At which shear strain between [0001] and [1-100] does the minimum optical phonon frequency of Li2SnN2 (P-3m1) reach 250.9 cm⁻¹, within 0.4 cm⁻¹? We answer this with calculations using PBEsol in VASP. For this question, the runs are limited to 0, +1.12, +2.25 and +3.38 %. Other settings cannot be computed here.

For a start, we try 0 %, which gives 253.4 cm⁻¹.

Here is what we know so far: the first run used the end of the range, and its value is too high. The remaining settings all lie on one side of it. Trying +2.25 % next, we get 248.4 cm⁻¹.

A linear estimate based on the last two runs points to about +1.1 %. At +1.12 %, the nearest available setting, the result is 251.2 cm⁻¹.

This result is within the tolerance, and we are done after three runs.